Using PBE in CP2K 2026.2, we search for the biaxial strain in the (001) plane at which the volume per atom of Si2P2O (Cmc2_1) equals 18.5 Å³, give or take 0.1 Å³. Calculations are available only at -2, -1, 0, +1 and +2 %, so the answer has to be one of these settings.

At -2 %, the starting point, the result is 18.2 Å³.

Because stretching a crystal usually gives it more volume and the current value is too low, the search moves to -1 %. The result there is 18.6 Å³.

The result is therefore acceptable and no further runs are needed.